Which of 11 crystals that contain zinc reaches a band gap of 1.448 eV? A deviation of up to 0.090 eV is accepted. The candidates are calculated one after the other, using WC in FLEUR. Each crystal structure was first relaxed with r2SCAN. The present values were calculated afterwards.

The mean atomic mass is available for all candidates. The table shows it.

| candidate | structure | mean atomic mass (u) |
|---|---|---|
| MgZnPI | Pmm2 | 61.89 |
| ZnHgAs | half-Heusler | 113.63 |
| ScZnGaO4 | R3m | 34.87 |
| ZnS | zinc blende | 48.72 |
| MgZn3O4 | Amm2 | 35.56 |
| NaZnAs | half-Heusler | 54.43 |
| Zn3CdS4 | P-43m | 54.60 |
| MgSc4ZnO8 | F-43m | 28.39 |
| ZnAu3 | Cmmm | 164.07 |
| CaZnO2 | R3m | 34.36 |
| ZnPbS2 | P4/mmm | 84.17 |

Among crystals that contain zinc, a higher mean atomic mass mostly goes with a smaller band gap. Earlier results show this. The search uses it as a guide. The search starts with Zn3CdS4. The calculated band gap is 1.617 eV. Too high. The next pick is MgZnPI, whose mean atomic mass is higher, at 61.89 u. It gives 1.418 eV. The tolerance is met. This crystal is the result of the search.